Identifying a crystal with a specified formation energy among crystals of space group P31m that contain sulfur

Which of 11 crystals of space group P31m that contain sulfur has a formation energy of −0.261 eV/atom, within 0.030 eV/atom? Candidates are calculated one at a time with PBEsol in the unnamed plane-wave code. Values of the volume per atom from earlier calculations are available for the candidates and are summarised below.

| candidate | volume per atom (Å³) |
|---|---|
| Pb6Te3SeS2 | 37.896 |
| Ca3Zn2CdSe3S3 | 27.209 |
| ZnCd5SeS5 | 24.238 |
| MgCd5SeS5 | 24.882 |
| Zn6Te3Se2S | 24.525 |
| Mg3ZnCd2Se3S3 | 24.320 |
| Cd6Te3Se2S | 30.439 |
| Hg6Te3SeS2 | 30.406 |
| Cd6Te3SeS2 | 29.808 |
| AlGa2Ag3S6 | 18.203 |
| Al2GaAg3S6 | 18.040 |

The choice was guided by earlier results for crystals of space group P31m that contain sulfur, in which a larger volume per atom mostly comes with a higher formation energy. Starting with Mg3ZnCd2Se3S3, the calculated formation energy is −0.993 eV/atom. The result is too low, so a crystal with a larger volume per atom is chosen next: Pb6Te3SeS2, with 37.896 Å³. It gives −0.272 eV/atom. This is the crystal being searched for, and the search ends after two runs.